### Band gap of crystals of space group P6_3mc: search for a target value

To identify a crystal with a band gap of 1.73 eV (tolerance 0.07 eV) among 10 crystals of space group P6_3mc, candidates were calculated sequentially with HSE06@PBE in GPAW 26.7.0. All calculations used geometries relaxed beforehand with r2SCAN.

The table below gives the mean atomic mass for each candidate.

```
candidate  mean atomic mass (u)
CaHgSO                       72
ZrC                          52
Na6ZnSe4                     47
LaTeF                        95
Ba3GaPO7                     52
CdPbSe2                     119
K6ZnS4                       39
PbS                         120
CdS                          72
Zn2SeS                       60
```

For crystals of space group P6_3mc, earlier results indicate that a higher mean atomic mass mostly goes with a smaller band gap. The next candidate is chosen on this basis.

Starting with Zn2SeS, the result is 2.56 eV.

Above target. Next is CaHgSO, with a higher mean atomic mass (72 u). Result: 1.77 eV.

This crystal is the one sought, and the search ends.